A band gap of 0.49 eV, within 0.01 eV, is targeted for PtS (P4_2/mmc) by varying the biaxial strain in the (001) plane. All runs were made in GPAW with r2SCAN. Apart from -4.5, -3, -1.5 and 0 %, no settings are accessible to the runs.

Starting at 0 %, the result is 0.70 eV. The first run was made at an extreme of the available settings, and its result was too high. Only settings on one side therefore remain, so −1.5 % was tried next. This gave 0.66 eV. The change was in the right direction but too small, so the next run was made further on, at −3 %. This gives 0.59 eV. From a straight line through the two most recent results, the target should be met near −5.1 %. The run was made at −4.5 %, the nearest possible setting, giving 0.49 eV. The result is close enough to the target of 0.49 eV, and four runs were needed in total.